This entry searches 12 crystals of space group P4/nmm that contain molybdenum for a density of 7.33 g/cm³, within 0.40 g/cm³. Each candidate is calculated in turn with PET-OMat-S in UPET 0.3.1. The table below gives the known mean atomic mass of every candidate.

<table>
<tr><th>candidate</th><th>mean atomic mass (u)</th></tr>
<tr><td>WMo</td><td>140</td></tr>
<tr><td>MoO3</td><td>36</td></tr>
<tr><td>FeMo</td><td>76</td></tr>
<tr><td>NbMo</td><td>94</td></tr>
<tr><td>WMoO6</td><td>47</td></tr>
<tr><td>TiMo</td><td>72</td></tr>
<tr><td>NbMoN</td><td>68</td></tr>
<tr><td>AgMo</td><td>102</td></tr>
<tr><td>TaMoN</td><td>97</td></tr>
<tr><td>MoSiGe</td><td>66</td></tr>
<tr><td>Ta4Co2WMo</td><td>140</td></tr>
<tr><td>FeCoPtMo</td><td>101</td></tr>
</table>

Earlier data on crystals of space group P4/nmm that contain molybdenum link the mean atomic mass to the density. A higher mean atomic mass there mostly means a higher density. This directs the search. The first run is for Ta4Co2WMo. Its density is 14.77 g/cm³. Too high. NbMoN is chosen next for its lower mean atomic mass of 68 u. The result is 8.87 g/cm³. Linear estimate from the last two results: mean atomic mass of about 49 u. Nearest remaining candidate: WMoO6, at 47 u. Result: 5.45 g/cm³. A straight line through the last two results puts the target at a mean atomic mass of about 59 u. Of the candidates left, MoSiGe comes nearest, with 66 u. It gives 7.51 g/cm³. This crystal is the match. The search took four runs.